Which of these 14 films with (11-20) faces has an ionisation energy of 4.78 eV, to within 0.06 eV? We find out by calculating candidates one after another with PBEsol in the unnamed code. From earlier calculations, the candidates have the following values of mean nearest-neighbour distance:

```
candidate	crystal structure	film	mean nearest-neighbour distance (Å)
Hf2CN4(11-20)	P-3m1	8.8 Å	1.698
KSrCO3F(11-20)	P-6m2	13.1 Å	1.820
ZnSe(11-20)	R3m	4.0 Å	2.361
Zn2SeS(11-20)	P3m1	5.8 Å	2.299
CsCrS2(11-20)	R-3m	7.3 Å	2.569
Hg5Ge3Sn2S5(11-20)	–	9 Å, Sn at the surface	2.526
In2AsP(11-20)	R3m	4.2 Å	2.526
CdPb3Te4(11-20)	R-3m	11.2 Å	2.974
Mg2Zn2SeS3(11-20)	P3m1	9.9 Å	2.342
Al3InSb3As(11-20)	R3m	13.0 Å	2.580
InHgPSe(11-20)	R3m	8.4 Å	2.511
GaIn4P5(11-20)	R3m	4.1 Å	2.427
Al2O3(11-20)	R-3	4.8 Å	1.753
Lu2Tl5Bi3Te10(11-20)	–	11 Å, Lu at the surface	3.045
```

Among films with (11-20) faces, those with a larger mean nearest-neighbour distance mostly have a lower ionisation energy, judging by earlier results. That shapes which candidate we try.

We start with InHgPSe(11-20). Its ionisation energy is 5.37 eV. Since the value is too high, we try Al3InSb3As(11-20), which has a larger mean nearest-neighbour distance of 2.580 Å. Result: 4.74 eV. This crystal fits the requirement, which wraps up the search after two runs.